Calculations with PBE in SIESTA were used to determine the strain along [0001] under uniaxial stress for which LiLaNi (P-62m) reaches a volume per atom of 20.437 Å³, within 0.010 Å³. The available runs are restricted to -3.6, -2.4, -1.2 and 0 %, and intermediate settings were not computed.

A first calculation at 0 % yields 20.473 Å³. It is known that stretching a crystal usually gives it more volume. As the value so far is too high, the search turned to -1.2 %, where the result was 20.414 Å³. None of the available settings gives a result within the tolerance of the target. The target, 20.437 Å³, sits between the results at the adjacent settings -1.2 % and 0 %. The closer one is -1.2 %, at 20.414 Å³, and linear interpolation places the target at roughly -0.7 %.